Sought is the crystal among 10 crystals of space group Pm with a minimum direct gap of 0.693 eV, within 0.070 eV. The minimum direct gap is calculated one candidate at a time with r2SCAN in VASP 6.6.1. The following table gives the mean atomic mass of each candidate, known in advance.

| candidate | mean atomic mass (u) |
|---|---|
| ZrHfGe2O8 | 45.25 |
| Sc4AlIn3N8 | 41.46 |
| NaAuH2S2 | 47.68 |
| Hg2Pb6Se5S3 | 133.46 |
| B4PN3 | 14.53 |
| Ge4Te3Se | 94.04 |
| ScGe4Bi3Te10 | 124.36 |
| ZnGa2In2CdO8 | 48.20 |
| Sc2AlIn3N6 | 45.45 |
| Zn3PbTe2Se2 | 102.06 |

In choosing among the candidates, use is made of the observation that, for crystals of space group Pm, a higher mean atomic mass mostly goes with a smaller minimum direct gap. The search starts with NaAuH2S2, for which 1.461 eV is obtained. The result is too high. Ge4Te3Se, whose mean atomic mass is higher at 94.04 u, follows and gives 0.492 eV. Since the value is too low, ZnGa2In2CdO8 is calculated next for its lower mean atomic mass of 48.20 u. The result is 1.411 eV. The search was ended without a match. From the results obtained and the rule applied in the search, the wanted crystal is expected to have a mean atomic mass between 48.20 u and 94.04 u, but none of the untried candidates falls in this range. The closest value was found for Ge4Te3Se, at 0.492 eV.